**Control of in-plane stress in CuPd (CsCl type) by biaxial strain in the (001) plane**

We determine, with PBEsol calculations in GPAW 26.7.0, the biaxial strain in the (001) plane that brings the in-plane stress of CuPd (CsCl type) to -1.284 GPa within 0.200 GPa. Calculations are available only at -2.4, -1.2, +1.2 and +2.4 %.

The first run, at +1.2 %, gives 1.154 GPa.

So far the value is too high. The next setting, -2.4 %, is chosen on the side indicated by the fact that more stretching needs more tensile stress, and it gives -1.402 GPa. This run is within the tolerance, and the search concludes after two runs.